### A crystal with a chosen effective electron mass among crystals that contain germanium

Here is how I searched the 15 crystals that contain germanium for one with an effective electron mass of 0.53 mₑ, to within 0.02 mₑ. Each effective electron mass was calculated separately with r2SCAN in VASP.

Each candidate's band gap was already available from earlier calculations, and the table below lists them.

| candidate | structure | band gap (eV) |
|---|---|---|
| Si2Ge3SnC6 | Cm | 1.446 |
| BeCdGe2As4 | I-4 | 0.628 |
| MgSiGeSnN4 | Cm | 1.329 |
| ZrSi3Ge2N8 | Pm | 2.897 |
| HfGeO4 | P321 | 4.528 |
| SiGeO4 | P6_3 | 5.112 |
| SrGe2PbO6 | R-3m | 0.650 |
| Ge2PbTe2Se | Cm | 0.586 |
| Mg2Ge2Sb3As | C2 | 0.711 |
| NbRhGe | half-Heusler | 0.888 |
| Th2SiGeO8 | I-4m2 | 5.070 |
| SiGeO4 | Pmma | 4.799 |
| Zr2SiGeO8 | Pmmm | 1.940 |
| SiGeO4 | Pmn2_1 | 3.675 |
| Si4GeSn2PbO16 | Cm | 2.233 |

In earlier results for crystals that contain germanium, the ones with a larger band gap mostly have a larger effective electron mass too, so I picked candidates with that in mind. The search began with BeCdGe2As4, at 0.21 mₑ. Since the result was below the target, I moved to SiGeO4 (Pmn2_1), with a larger band gap of 3.675 eV, and got 0.40 mₑ. To bring the value up, the next candidate needed a larger band gap, so I took SiGeO4 (Pmma) (4.799 eV), which gave 0.53 mₑ. That makes this crystal the one being looked for, and the search stops here.